Target: an elastic constant C13 of 41 GPa, within 1 GPa. Candidates: 13 crystals that contain tellurium. Method: Stillinger-Weber in LAMMPS, one candidate at a time. Earlier calculations provide the mean nearest-neighbour distance for all candidates, as listed here.

| candidate | structure | mean nearest-neighbour distance (Å) |
|---|---|---|
| Zn6Te4SeS | P3 | 2.494 |
| Zn5CdTe3Se3 | P3m1 | 2.530 |
| Zn5TeSe2S2 | I-4m2 | 2.435 |
| CdHg2Te2Se | P3m1 | 2.715 |
| Hg3Te2S | I-4m2 | 2.678 |
| Zn5HgTe3Se3 | P3m1 | 2.530 |
| Cd3HgTe3S | R3m | 2.656 |
| Zn3Hg3TeS5 | P3m1 | 2.420 |
| Hg4TeSeS2 | P3m1 | 2.582 |
| Zn3TeS2 | P3m1 | 2.401 |
| Cd2TeS | P-4m2 | 2.620 |
| Zn7CdTe2S6 | P3m1 | 2.398 |
| ZnHgTeS | P-4m2 | 2.515 |

The choice follows a trend seen in earlier results for crystals that contain tellurium. When the mean nearest-neighbour distance is larger, the elastic constant C13 is mostly lower.

We start with Zn3Hg3TeS5. It gives 62 GPa. Too high. We pick a candidate with a larger mean nearest-neighbour distance, Hg4TeSeS2 (2.582 Å). The result is 41 GPa. This is the crystal the search looked for.